This search looks for a crystal with a density of states near the Fermi level of 0.66 states/eV per atom, within 0.01 states/eV per atom, among 8 crystals of space group P2/m. The density of states near the Fermi level is calculated with LDA in FLEUR, one candidate at a time. Structure relaxation was done in a separate step with r2SCAN+D3(BJ).

The mean atomic mass of every candidate is already known and is listed below.

| candidate | mean atomic mass (u) |
|---|---|
| HfNbSe4 | 97.88 |
| ZrTiSe4 | 75.83 |
| TiPtTe4 | 125.56 |
| GeSnSe4 | 84.54 |
| ZrNbTe2S2 | 83.91 |
| GeSeS | 61.22 |
| TaPtS4 | 84.05 |
| TaSnS4 | 71.32 |

For crystals of space group P2/m, earlier results show a trend. Where the mean atomic mass is higher, the density of states near the Fermi level is mostly higher. The choice of candidates follows this trend.

The first calculation is for TaPtS4. The density of states near the Fermi level is 0.54 states/eV per atom.

The value is too low. HfNbSe4 is calculated next, because its mean atomic mass of 97.88 u is higher. The result is 0.44 states/eV per atom.

The result for HfNbSe4 moved away from the target, against the rule of thumb. So the mean atomic mass is not all that counts. The search continues. Since the value is too low, the next crystal needs a higher mean atomic mass. TiPtTe4 has a mean atomic mass of 125.56 u. Its calculated value is 0.66 states/eV per atom.

This crystal is the one that was looked for. The search ends here.